Determination of the strain along [001] under uniaxial stress required for a target uniaxial stress in GaNi2Bi (Pmc2_1)

The uniaxial stress of GaNi2Bi (Pmc2_1) was calculated with SIESTA at the LDA level for several values of the strain along [001] under uniaxial stress, until a value of 0.4 GPa was reached within 0.1 GPa. No runs are possible at settings other than -2.4, -1.2, +1.2 and +2.4 %.

The first calculation, performed at -1.2 %, yielded -0.9 GPa. The value obtained so far was too low. Since more stretching needs more tensile stress, the search moved to +1.2 %, which gave 0.5 GPa. The target of 0.4 GPa is thus met within the tolerance, and the search was concluded after two runs. Interpolation between the runs places a value of exactly 0.4 GPa at about +1.03 %.